The aim is to find the strain along [100] under uniaxial stress at which the band gap of Si3GeO8 (P2/m) reaches 5.989 eV, within 0.007 eV. This is determined by calculations with HSE06@PBE in GPAW 26.7.0. The atomic positions and cell parameters were fixed at the result of a preceding relaxation with PBEsol. Calculations are available only at the following settings: -2.4, -1.6, -0.8 and 0 %.

At 0 %, the starting point, the calculation returns 5.901 eV. With the first run placed at the limit of the range and its value below the target, the choice of direction is fixed. The workflow proceeds to −0.8 %, for which the result is 5.943 eV. Fitting a straight line to the two most recent runs gives an estimate of about −1.68 %. The nearest setting that can be used is −1.6 %, where the result is 5.991 eV. The result matches the target within the tolerance, and the workflow stops after three runs.